For VPb2SbO6 (Pmm2), the task is to locate the strain along [010] under uniaxial stress that gives a density of 8.394 g/cm³, with a tolerance of 0.004 g/cm³. The runs are done with SevenNet-0 in SevenNet 0.13.0. Runs exist for -1, -0.5, 0, +0.5 and +1 % and for no other settings, so the question has to be answered on this grid.

The search begins at 0 %, where the value is 8.413 g/cm³. Our current result is too high. We know from physics that stretching a crystal usually lowers its density. This points to +0.5 % as the next setting, and the calculation gives 8.392 g/cm³. With this value inside the tolerance, the search is complete after two runs.